Reaching a set volume per atom in Si2GeC (P3m1) by changing the strain along [11-20] under uniaxial stress

Target: a volume per atom of 15.07 Å³ for Si2GeC (P3m1), with a tolerance of 0.01 Å³. We vary the strain along [11-20] under uniaxial stress and calculate each case with PBEsol in VASP. The settings we can actually compute are 0, +0.8, +1.6 and +2.4 %, and no others.

At 0 % the result is 15.03 Å³.

The value so far is too low. Since stretching a crystal usually gives it more volume, the next setting to try is +1.6 %, and it gives 15.12 Å³.

A linear estimate through the last two runs points to about +0.71 %. We run the nearest setting, +0.8 %, and obtain 15.07 Å³.

This is close enough to 15.07 Å³, within the tolerance. The search ends after three runs.